At which pressure does the change in volume per atom of ZrO2 (P4_2/nmc) reach −2.36 %, within 0.30 %? We answer this with SCAN+rVV10 calculations in VASP. Calculations are available only at 5, 10, 15 and 20 GPa.

The search begins at 20 GPa, with a result of −8.03 %. The opening run at the edge of the range produced a value that is too low. With one side excluded, the search continues at 10 GPa, which yields −4.41 %. Drawing a straight line through the last two results points to about 4.3 GPa. The run at 5 GPa, closest to this, gives −2.42 %. The search is complete after three runs, since this value matches the target within the tolerance.

The complete sequence of runs is given in the table below.

| pressure (GPa) | change in volume (%) |
|---|---|
| 20 | −8.03 |
| 10 | −4.41 |
| 5 | −2.42 |